The search seeks, among 15 crystals that contain magnesium, one with an isotopically pure lattice thermal conductivity at 300 K of 4.3 W/(m K) to within 0.8 W/(m K), calculating each candidate in turn with PET-OMat-S in UPET.

The Debye temperature of each candidate, known from earlier calculations, is listed below.

| candidate | elastic Debye temperature (K) |
|---|---|
| NaMgAs (P4/nmm) | 298.05 |
| Mg2ZnCdO4 (R-3m) | 535.96 |
| Ba2MgTeO6 (Fm-3m) | 454.11 |
| MgHg2S3 (Imm2) | 200.15 |
| CaMg2As2 (P-3m1) | 372.20 |
| CsMg4P3 (P4/mmm) | 298.47 |
| MgGaInO4 (Imma) | 488.60 |
| MgGeN2 (I-42d) | 625.07 |
| MgCd3Te2Se2 (P3m1) | 175.06 |
| MgSnO3 (R-3) | 536.50 |
| MgGa2Se4 (I-42m) | 235.61 |
| MgHgS2 (I-42d) | 220.84 |
| Mg2ZnCdO4 (P3m1) | 410.00 |
| Mg2SeS (P-4m2) | 289.93 |
| MgZn5Se2S4 (P3m1) | 311.87 |

For crystals that contain magnesium, earlier results indicate that the isotopically pure lattice thermal conductivity at 300 K mostly rises with the Debye temperature: a higher Debye temperature usually means a higher isotopically pure lattice thermal conductivity at 300 K. This informs the selection. Calculation begins with Mg2SeS, whose isotopically pure lattice thermal conductivity at 300 K is 17.4 W/(m K). Too high, so the search turns to a lower Debye temperature, choosing MgCd3Te2Se2 (175.06 K), which gives 4.1 W/(m K). This meets the target of 4.3 W/(m K) within the tolerance, so the crystal is the one looked for.